**Search over biaxial strain in the (0001) plane for a chosen band gap in Zn2SiSnO6 (R3)**

The question is which biaxial strain in the (0001) plane gives Zn2SiSnO6 (R3) a band gap of 3.318 eV, within 0.040 eV. It is answered by calculations with r2SCAN, carried out in GPAW. Calculations are available only at the following settings: -2.4, -1.2, 0, +1.2 and +2.4 %.

A first calculation at 0 % gives 3.146 eV.

That falls short of the target, but one point alone does not indicate which way to go. A second run at −1.2 % gives 3.321 eV.

The result agrees with the target of 3.318 eV within the tolerance, so the search stops here.